The question is at which biaxial strain in the (10-10) plane the minimum direct gap of MnCO3 (R-3c) reaches 3.496 eV, within 0.009 eV. Calculations with r2SCAN in VASP 6.6.1 answer it. Runs are available only at -1, 0, +1 and +2 %.

The first run, at 0 %, gives 3.445 eV.

The result is too low. To learn the direction, a second run is made at +2 %. It gives 3.535 eV.

A straight line through the last two results meets the target near +1.1 %. The run at +1 % gives 3.491 eV.

This is within the tolerance of the target, so the search stops.

The table below lists all runs described above, in the order in which they were made.

| strain (%) | minimum direct gap (eV) |
|---|---|
| 0 | 3.445 |
| 2 | 3.535 |
| 1 | 3.491 |